## Which of the crystals that contain aluminium has the wanted density

Which of 13 crystals that contain aluminium gives a density of 2.58 g/cm³? We accept results within 0.10 g/cm³. Calculations use PET-OMAD-S in UPET, one candidate at a time.

Known values of mean atomic mass for the candidates:

| candidate | structure | mean atomic mass (u) |
|---|---|---|
| Al3Sb2P | Cm | 59 |
| Hf3AlN2 | Immm | 98 |
| AlGa3B2P6 | Cm | 37 |
| ZnAl7 | P4/mmm | 32 |
| Al2GaSb2N | Imm2 | 64 |
| AlB5As3N3 | Cm | 29 |
| Al5In2Sb2As5 | R3m | 70 |
| YSc2Al2InN6 | C2 | 36 |
| Sc2Al5Rh | I4/mmm | 41 |
| Al2Se3 | P6_1 | 58 |
| Al2CoNi | P4/mmm | 43 |
| Al2BP3 | C222_1 | 26 |
| LiAlSi | P4/nmm | 21 |

In earlier results for crystals that contain aluminium, candidates whose mean atomic mass is higher mostly have a density that is higher. We rely on this when choosing. Candidate 1 is YSc2Al2InN6. It gives 5.40 g/cm³. The result is above the target. The next candidate should have a lower mean atomic mass. We take LiAlSi, whose mean atomic mass is 21 u, and get 1.98 g/cm³. Drawing a straight line through the last two results gives a mean atomic mass of about 24 u. We pick Al2BP3, whose mean atomic mass of 26 u is closest. It gives 2.56 g/cm³. This crystal matches the target within the tolerance. The search is done.